Finding a target formation energy among crystals of four elements

Goal: among 13 crystals of four elements, find one with a formation energy of -0.47 eV/atom within 0.09 eV/atom. Each candidate is calculated in turn with LDA using SIESTA.

Listed below is the mean nearest-neighbour distance for each candidate, taken from earlier calculations.

| candidate | structure | mean nearest-neighbour distance (Å) |
|---|---|---|
| Al8Te3Se3S2 | Pm | 2.439 |
| Sn3TeSeS | P3m1 | 2.954 |
| Hf2NbW2N5 | Cm | 2.145 |
| ScSnSe2I | I-4m2 | 2.718 |
| Li2CuPS4 | I-4 | 2.172 |
| Hf2BrN2Cl | R3m | 2.314 |
| Sr2NbRuO6 | P4/mbm | 2.073 |
| Ti4VCN4 | R3m | 2.079 |
| ZnSnAsP | I2_12_12_1 | 2.421 |
| MgTiGaIr | F-43m | 2.657 |
| SrHfBiSb5 | P4/mmm | 3.207 |
| VNi3Si3Ge | Pm | 2.322 |
| K8Si3SnO12 | Pm | 2.032 |

Earlier results for crystals of four elements show that those with a larger mean nearest-neighbour distance mostly have a higher formation energy. This guides the choice.

The first candidate is SrHfBiSb5, and its formation energy comes out as -0.25 eV/atom. Above target, so the search moves to a smaller mean nearest-neighbour distance: Sn3TeSeS at 2.954 Å gives -0.48 eV/atom. The search ends here, after two runs: this crystal meets the target, -0.47 eV/atom.